We are looking for a crystal among 10 crystals of space group I4mm whose maximum atomic spin moment is 2.617 μB, give or take 0.080 μB. Each candidate is calculated separately with LDA in VASP.

Earlier calculations give the volume per atom for each of the candidates, as listed below.

| candidate | volume per atom (Å³) |
|---|---|
| TaNbCrC3 | 10.16 |
| BaMgVO4 | 13.40 |
| BaCaVO4 | 12.96 |
| BaVCdO4 | 12.84 |
| Fe2Co2Pt | 11.43 |
| Fe2Co2Ni | 9.81 |
| SrCaVO4 | 11.94 |
| CaVPbO4 | 12.19 |
| Fe2Co2Pd | 11.36 |
| CoCuAg | 12.44 |

Within crystals of space group I4mm, earlier results link the two properties. Crystals with a larger volume per atom mostly have a smaller maximum atomic spin moment, and we pick the next candidate with this in mind. For CoCuAg, the first crystal we try, the result is 1.480 μB. We are below the target. The next crystal, Fe2Co2Pd, has a smaller volume per atom (11.36 Å³) and gives 2.647 μB. Its value is close enough to 2.617 μB, which makes it the crystal we wanted. The search took two runs.